The question here is at which biaxial strain in the (001) plane the density of NiPd2PtSi4 (Pm) reaches 8.69 g/cm³, within 0.02 g/cm³. I answered it with LDA calculations in Quantum ESPRESSO 7.5. I should say that runs are possible at -2, -1, 0, +1 and +2 % and at nothing in between.

Starting at 0 %, the result was 8.77 g/cm³. Up to now the value is too high. It is known that stretching a crystal usually lowers its density. Following that, the search moves on to +1 %, where the result is 8.69 g/cm³. This result is close enough to 8.69 g/cm³, so no further runs are needed. The search took two runs in total.